Selecting from crystals of space group Pmn2_1 by Debye temperature

We have 10 crystals of space group Pmn2_1 and want one with a Debye temperature of 525.1 K, allowing 10.0 K. Calculations with PET-OMat-S in UPET 0.3.1 are made for one candidate at a time. Below is the volume per atom of each candidate, taken from earlier calculations.

| candidate | volume per atom (Å³) |
|---|---|
| TiNbO4 | 11.500 |
| ZrPtSi2 | 15.899 |
| ZrPdSi2 | 15.886 |
| ZrNiSi2 | 14.481 |
| TiWO5 | 13.575 |
| BaCaH4 | 15.387 |
| AlGaPN | 15.651 |
| Cr2AsP | 13.349 |
| In2AsP | 28.001 |
| InNi2Bi | 17.749 |

We let earlier results for crystals of space group Pmn2_1 guide the choice. In those, a larger volume per atom mostly came with a lower Debye temperature. Our first candidate, ZrPdSi2, has a Debye temperature of 375.4 K. The value lies below the target. Moving to a smaller volume per atom, we calculate TiNbO4, whose volume per atom is 11.500 Å³, and get 646.0 K. Joining the last two results by a straight line, we expect the target at a volume per atom near 13.460 Å³. The closest remaining candidate is Cr2AsP (13.349 Å³), which gives 531.9 K. This crystal meets the requirement, which completes the search.